Finding a crystal with a chosen density among crystals of space group P-3m1

Which of 14 crystals of space group P-3m1 has a density of 4.13 g/cm³, within 0.30 g/cm³? We calculate the density with LDA in GPAW, one candidate at a time. Here is the mean atomic mass of each candidate, known before the search begins.

| candidate | mean atomic mass (u) |
|---|---|
| Al2PdGe2 | 61 |
| AgPt | 151 |
| CaCd2As2 | 83 |
| Zn2Al2S5 | 38 |
| HfTiS4 | 59 |
| Ba2TiSbS6 | 64 |
| HfPtSe4 | 115 |
| Si3H | 21 |
| CaAl2C2 | 24 |
| Hf3Se2S4 | 91 |
| ZrSnTe4 | 120 |
| Ga2Ge2S5 | 49 |
| SrMg2As2 | 57 |
| NiRh2 | 88 |

We can use what earlier results tell us about crystals of space group P-3m1. In these, the ones with a higher mean atomic mass mostly also have a higher density, and this steers the search.

First up is ZrSnTe4. Its density is 6.91 g/cm³. The result is above the target. We therefore move to a lower mean atomic mass and try Hf3Se2S4 (91 u), which gives 7.06 g/cm³. Here the rule of thumb did not hold, since Hf3Se2S4 moved the result away from the target. The mean atomic mass is only part of the picture, and the search continues. We are too high, which points to a crystal with a lower mean atomic mass. With 61 u, Al2PdGe2 fits, and it gives 5.85 g/cm³. Too high. The next candidate should have a lower mean atomic mass, so we pick Ga2Ge2S5, with 49 u, and get 4.51 g/cm³. A straight line through the last two results puts the target at a mean atomic mass of about 46 u. Of the candidates left, Zn2Al2S5 comes nearest (38 u), and it gives 3.84 g/cm³. With that, this crystal meets the target of 4.13 g/cm³, and no further candidates need checking.